Task: tune the uniaxial strain along z until KMgF3 (cubic perovskite) has an energy above the undeformed crystal of 2.9 meV/atom, within 0.2 meV/atom. All runs are PBEsol in the unnamed code. The available settings are limited to +0.6, +1.8, +2.4 and +3 %, and the answer must be sought among these.

At +3 % the first run comes out at 4.4 meV/atom.

+2.4 % is the next setting to try, since the current value is too high and the energy rises as the crystal is deformed further. It comes out at 2.9 meV/atom.

That matches 2.9 meV/atom within the tolerance. Search finished.